## Y (hcp): mean nearest-neighbour distance controlled by pressure

Target: a mean nearest-neighbour distance of 3.431 Å ± 0.005 Å for Y (hcp). Setting varied: pressure. Method: PW91, run in SIESTA. The accessible settings are limited to 0, 1.5, 3 and 4.5 GPa.

The first run, at 0 GPa, gives 3.531 Å. 1.5 GPa is chosen next, because the value is too high and pressure usually brings the atoms closer together. It gives 3.494 Å. A linear estimate from the last two runs gives about 4.1 GPa. The next run uses the nearest setting, 4.5 GPa, and gives 3.428 Å. The target 3.431 Å is met within the tolerance, and the search ends.